This search asks which pressure gives Ta2O5 (Pmmn) a density of 7.510 g/cm³, to within 0.020 g/cm³. Each step is a PBE calculation in ABINIT. We can compute the crystal only at 0, 3, 6 and 12 GPa.

The search opens at 0 GPa with a result of 7.415 g/cm³. The current value is too low. It is known that pressure raises the density, so the search shifts to 3 GPa and finds 7.521 g/cm³. The value falls inside the tolerance around the target, which ends the search after two runs. To reach precisely 7.510 g/cm³, interpolation between the runs suggests a setting of about 2.69 GPa.